## Target mean nearest-neighbour distance for HfSi2SnO8 (I-4m2): a search over biaxial strain in the (110) plane

The aim is to find the biaxial strain in the (110) plane at which HfSi2SnO8 (I-4m2) has a mean nearest-neighbour distance of 1.7247 Å, to within 0.0009 Å. I use MACE-MPA-0 in MACE. The settings I can compute are limited to 0, +1, +2 and +3 %.

Run one, at 0 %: 1.7228 Å. The value so far is too low. Since stretching a crystal usually moves its atoms apart, I moved to +2 %, which gives 1.7314 Å. The results at 0 % and +2 % bracket the target. I try +1 % in between and get 1.7271 Å. I found no setting that works. The target of 1.7247 Å lies between the results for 0 % and +1 %, which are neighbours in the list, yet both miss the tolerance. Closest: 0 %, with 1.7228 Å. Linear interpolation puts the target near +0.4 %.

I summarise all of these runs in the following table, in the order made.

| strain (%) | mean nearest-neighbour distance (Å) |
|---|---|
| 0 | 1.7228 |
| 2 | 1.7314 |
| 1 | 1.7271 |